Among 9 crystals that contain germanium, we are looking for one whose minimum direct gap is 1.800 eV, to within 0.050 eV. Each candidate is calculated in turn with PBE0 in VASP. The crystal structures had been relaxed beforehand with rVV10. The table below lists the mean atomic mass of each candidate, which is already known.

| candidate | structure | mean atomic mass (u) |
|---|---|---|
| ScGe2SbS5 | P3m1 | 52 |
| GeSnBi4Te8 | C2/m | 146 |
| GeSiC2 | P-6m2 | 31 |
| Sc2Ge2Se5 | P-3m1 | 70 |
| In3GeSbSe7 | P3m1 | 91 |
| Sc2Ge2Te5 | P-3m1 | 97 |
| ScGe2SbSe5 | P3m1 | 79 |
| GeSnC2 | P-6m2 | 54 |
| GeSnBi4S8 | C2/m | 92 |

When choosing among crystals that contain germanium, it helps that a higher mean atomic mass has mostly gone with a smaller minimum direct gap in earlier results for such crystals. We let this guide the search. First up is GeSnBi4Te8. Its minimum direct gap is 1.318 eV. That is too low, so next we take a crystal with a lower mean atomic mass: Sc2Ge2Te5, whose mean atomic mass is 97 u. It gives 1.789 eV. With that, this crystal meets the target of 1.800 eV, and no further candidates need checking.